Our question: which of 13 titanium-doped crystals has a substitution energy of -0.5 eV, within 0.1 eV? We calculate the substitution energy for one candidate at a time, with PBE in Quantum ESPRESSO 7.5. The table below lists the change in volume per atom for each candidate. These values come from earlier calculations.

| candidate | crystal structure | defect | change in volume (%) |
|---|---|---|---|
| ZrTaC2 | P4/mmm | Ti-doped, −1.6% biaxial strain in the (001) plane, cell of 32 atoms | -0.1 |
| ZrWC | P3m1 | Ti-doped, cell of 27 atoms | -1.3 |
| Ta7Nb | Im-3m | Ti-doped, cell of 32 atoms | -0.2 |
| ZrHfCN | P4/mmm | Ti-doped, cell of 32 atoms | -0.9 |
| ZrMo2 | cubic Laves | Ti-doped, cell of 24 atoms | -0.9 |
| YAl2N3 | P-3m1 | Ti-doped, cell of 24 atoms | 0.3 |
| Sc2GaInN4 | I4/mmm | Ti-doped, cell of 32 atoms | 1.0 |
| NbNiSi | half-Heusler | Ti-doped, cell of 24 atoms | -0.7 |
| VAl3O6 | R3 | Ti-doped, cell of 40 atoms | 0.4 |
| Nb6AsP5 | Cm | Ti-doped, cell of 36 atoms | -0.2 |
| CrCuGe2O6 | R3 | Ti-doped, cell of 40 atoms | 1.2 |
| ZrHfO4 | Cmmm | Ti-doped, cell of 24 atoms | -2.1 |
| ZrHfW4 | F-43m | Ti-doped, cell of 24 atoms | -0.7 |

Here a rule from titanium-doped crystals helps. As the change in volume per atom goes up, the substitution energy mostly goes down in these crystals. We choose accordingly.

Our first calculation is for Ti-doped ZrHfW4. It gives 0.7 eV. Above the target, so the next candidate should have a larger change in volume per atom. Ti-doped VAl3O6, at 0.4 %, gives -1.6 eV. Draw a straight line through the last two results. It puts the target at a change in volume per atom of about -0.1 %. Of the candidates left, Ti-doped ZrTaC2 comes nearest, at -0.1 %. It gives -0.3 eV. Too high, so the next pick has a larger change in volume per atom. That is Ti-doped YAl2N3, at 0.3 %, and it comes out at -1.1 eV. After four runs, the search stops here. The results so far and the search rule point to a change in volume per atom between -0.1 % and 0.3 %. None of the untried candidates has a value in that range. The closest result was that of Ti-doped ZrTaC2, at -0.3 eV.